## Identifying, among crystals of two elements, a crystal of given elastic constant C11

This search looks for a crystal with an elastic constant C11 of 231.25 GPa, within 6.00 GPa, among 12 crystals of two elements. Each candidate is calculated separately with r2SCAN as implemented in VASP 6.6.1.

The table below lists the mean nearest-neighbour distance of each candidate, taken from earlier calculations.

```
candidate,structure,mean nearest-neighbour distance (Å)
HfC,rock salt,2.317
CuPd,CsCl type,2.584
LaTe,rock salt,3.246
Ti3Sn,Cu3Au type,2.940
Zr3Pd5,P4/mmm,2.799
SrCl2,fluorite,3.028
YPb3,Cu3Au type,3.437
ScGa3,Cu3Au type,2.884
InAs,wurtzite,2.643
Au2O,Pn-3m,2.049
GaP,rock salt,2.558
Al2Co,antifluorite,2.428
```

The selection relies on a trend seen in earlier results for crystals of two elements: a larger mean nearest-neighbour distance mostly accompanies a lower elastic constant C11.

1. For the first candidate, ScGa3, the elastic constant C11 comes out as 146.52 GPa.
2. The result is too low. The next candidate therefore has a smaller mean nearest-neighbour distance: CuPd, at 2.584 Å, which gives 198.72 GPa.
3. From the last two results, a linear estimate locates the target at a mean nearest-neighbour distance of about 2.397 Å. Al2Co, at 2.428 Å, is the closest candidate left and gives 207.92 GPa.
4. With the value too low, the next choice is HfC, whose mean nearest-neighbour distance of 2.317 Å is smaller. The calculation gives 537.09 GPa.

The search ends without a match. Given the results so far and the rule that guided the search, the wanted crystal should have a mean nearest-neighbour distance between 2.317 Å and 2.428 Å, yet none of the untried candidates falls in that interval. The closest result was that of Al2Co, at 207.92 GPa.